At which pressure does the density of W2SeS3 (P3m1) reach 8.597 g/cm³, within 0.030 g/cm³? We answer this with PBE+D3(BJ) calculations in GPAW. We can run calculations at 0, 1.5, 3 and 4.5 GPa, and at no other settings.

We start at 0 GPa, which gives 8.365 g/cm³. It is well established that pressure raises the density. With the current value too low, the sensible next choice is 3 GPa, and it yields 8.757 g/cm³. A linear estimate from the last two results puts the target near 1.8 GPa. We therefore run at 1.5 GPa, the closest available setting, and obtain 8.580 g/cm³. The result falls within the tolerance, which completes the search in three runs.

The runs discussed so far are gathered below, listed in the sequence in which they were done.

| pressure (GPa) | density (g/cm³) |
|---|---|
| 0 | 8.365 |
| 3 | 8.757 |
| 1.5 | 8.580 |